In this part I wanted to find out at which strain along [010] under uniaxial stress the mean nearest-neighbour distance of TaW12Mo (P-1) reaches 2.725 Å, within 0.001 Å. To answer this I ran calculations with SevenNet-l3i5 in SevenNet. I could only run the calculations at 0, +1, +2 and +3 %.

At 0 %, where I began, the value came out as 2.738 Å. The starting setting was already at the limit of the range, and the value was too high, so only one direction was left to search. The run with +1 % gave 2.733 Å.

A linear estimate from the last two runs put the target at about +2.6 %. I could not use that value exactly, so I ran +3 % instead and obtained 2.720 Å. From a linear estimate based on the last two runs, the target should be at about +2.2 %. I ran the closest available setting, +2 %, and got 2.726 Å. The result is within the tolerance, which ended the search after four runs.